## Target onset of strong absorption for LuYN2 (P-3m1): scan of pressure

Sought: the pressure at which LuYN2 (P-3m1) has an onset of strong absorption of 1.19 eV, within 0.01 eV. Calculations with r2SCAN in VASP 6.6.1. Runs are possible only at 0, 4, 8, 12 and 16 GPa.

At 0 GPa: 1.25 eV. With the value from the extreme setting too high, the search moves inward to 8 GPa, which gives 1.14 eV. By a straight line through the last two runs, the target lies at about 4.4 GPa. Run at 4 GPa, the nearest available: 1.19 eV. That matches 1.19 eV within tolerance, and the search stops here, after three runs.